Which biaxial strain in the (0001) plane gives Zn4HgSe2S3 (Cm) a strain normal to the plane of -0.6 %, within 0.1 %, is the question here, and calculations with PET-MAD-S 1.6 in UPET 0.3.1 settle it. We restrict the runs to -2, -1, +1 and +2 %, and no intermediate settings are computed.

At -1 %, the first calculation yields 0.6 %. The value so far is too high. Since a crystal that is stretched in a plane usually gets thinner across it, the search moves to +2 %, which gives -1.3 %.

From the last two runs, a linear estimate gives about +0.9 %. The nearest setting we can use is +1 %, which yields -0.6 %. This meets the target of -0.6 % within the tolerance, so no further runs are needed.